Which share of Sb replaced by As gives GaSb (zinc blende) a Debye temperature of 260.9 K? We accept any result within 3.0 K. To find out, we run MACE-MPA-0 calculations in MACE. Only the following settings can be chosen for a run: 0, 25, 50, 75 and 100 %.

We begin at 50 %. The first run gives 254.1 K. The target is higher than this. With only one run, the direction is unknown. So we also calculate at 75 %, which yields 262.1 K. That is what we wanted. The target of 260.9 K is reached within the tolerance, and the search ends after two runs. One last step is an interpolation between the runs. By that estimate, exactly 260.9 K lies at about 71.2 %.